The biaxial strain in the (0001) plane at which Ti (hcp) attains a specified minimum optical phonon frequency

This brief records a search for the biaxial strain in the (0001) plane that brings the minimum optical phonon frequency of Ti (hcp) to 148.07 cm⁻¹, to within 0.40 cm⁻¹, using r2SCAN as implemented in the unnamed code. Calculations are available only at the following settings: -1.6, -0.8, 0, +0.8 and +1.6 %.

Starting at +1.6 %, the value obtained is 151.81 cm⁻¹. An extreme setting was used for the first run, and the resulting value exceeded the target. The remaining settings all lie on one side of it. Of these, 0 % came next and gave 147.96 cm⁻¹.

The value is sufficiently close to the target of 148.07 cm⁻¹, and the search is complete after two runs. An interpolation between the runs places the exact value of 148.07 cm⁻¹ at approximately +0.046 %.